**Matching a target electronic permittivity within crystals that contain magnesium**

Aim: find which of 9 crystals that contain magnesium has an electronic permittivity of 4.794, within 0.100. The electronic permittivity is calculated with PBEsol in the unnamed code, one candidate at a time.

Earlier calculations give the minimum direct gap of each candidate. The table lists them.

```
candidate           minimum direct gap (eV)
Ca3LiMgB3N6 (R-3m)                      2.7
Mg2SiGeN4 (Pc)                          3.6
Mg2Nb2O7 (C2/m)                         3.5
MgZn4Te5 (I-4m2)                        1.4
MgH2 (Pa-3)                             3.3
MgCl2 (rutile)                          4.5
MgP2O6 (C2/m)                           5.2
MgS (NiAs type)                         3.5
Mg5SeS4 (C2/m)                          2.5
```

Earlier results for crystals that contain magnesium show a trend. Those with a larger minimum direct gap mostly have a lower electronic permittivity. This guides the choice of candidates. The search starts with Mg5SeS4. Result: 5.756. Above the target. Next candidate: MgH2, with a larger minimum direct gap of 3.3 eV. Result: 4.861. This crystal is the one sought. The search ends.